At which biaxial strain in the (001) plane does the minimum direct gap of TiO2 (Pbcn) reach 4.089 eV, within 0.004 eV? We answer this with HSEsol calculations in VASP. Before these calculations, all structures were relaxed with PBEsol. Runs can be carried out at -1.5, -1, -0.5 and 0 % but not in between or beyond these settings.

The search begins at 0 %, with a result of 4.138 eV. With the first run already at an end of the range and its value too high, there was just one direction left to go. Moving that way to -1 % gave 4.088 eV. With the result inside the tolerance around the target of 4.089 eV, the search is complete.